**Finding a crystal with a target effective electron mass among crystals of space group R3m**

Which of 10 crystals of space group R3m has an effective electron mass of 0.160 mₑ, within 0.020 mₑ? We calculate the effective electron mass of one candidate at a time with revTPSS in VASP 6.6.1.

From earlier calculations, the band gap of each candidate is known. The values are as follows.

| candidate | band gap (eV) |
|---|---|
| ZnCdTe2 | 0.926 |
| SrCaTeS | 1.564 |
| BaSrZr2O6 | 3.338 |
| MgGaInO4 | 2.061 |
| Al2SbAs | 0.661 |
| CdPbSeS | 0.775 |
| ZrSnPb2O6 | 2.934 |
| Al2AsP | 1.381 |
| ZrGe2SnO6 | 2.345 |
| Sc3AlInN5 | 0.895 |

In earlier results for crystals of space group R3m, candidates whose band gap is larger mostly have an effective electron mass that is larger. This guides which one the search tries.

1. The first candidate is ZnCdTe2, and its effective electron mass comes out at 0.086 mₑ.
2. The result falls short. The next candidate, SrCaTeS, has a larger band gap of 1.564 eV and yields 0.378 mₑ.
3. To bring the value down, we try Al2AsP, with a band gap of 1.381 eV, which is smaller. It returns 0.310 mₑ.

After three runs, the search ends without a match. The results so far and the rule that guides the search put the band gap of the wanted crystal between 0.926 eV and 1.381 eV, yet none of the untried candidates falls in that range. The closest result belongs to ZnCdTe2, at 0.086 mₑ.